Search over biaxial strain in the (001) plane for a chosen density of Al5Cu3Pt2 (P4/mmm)

This entry records a search over biaxial strain in the (001) plane for Al5Cu3Pt2 (P4/mmm). The target is a density of 8.58 g/cm³, within 0.01 g/cm³, and each run is a PBE calculation in the unnamed code. The available runs cover -1.5, -0.75, 0, +0.75 and +1.5 % and nothing in between.

My first calculation is at 0 %. It gives 8.48 g/cm³. At this point the value was too low, and it is known that stretching a crystal usually lowers its density. Following that, I tried −0.75 %, which gave 8.54 g/cm³. Drawing a straight line through the last two results puts the target at about −1.25 %. At −1.5 %, the nearest setting I can use, the result is 8.58 g/cm³. With 8.58 g/cm³ at −1.5 %, the target is met after three runs.